Biaxial strain in the (110) plane needed to reach a target density in GeSe2 (I-42d)

Using r2SCAN in the unnamed plane-wave code, we determine at which biaxial strain in the (110) plane the density of GeSe2 (I-42d) comes to 4.463 g/cm³, within 0.010 g/cm³. Calculations are available only at the following settings: -3, -1.5, 0, +1.5 and +3 %.

A first calculation at 0 % yields 4.526 g/cm³.

Because stretching a crystal usually lowers its density, a result that is too high tells us which side to search on. The next run uses +1.5 % and gives 4.458 g/cm³.

The value is within the tolerance, which completes the search after two runs.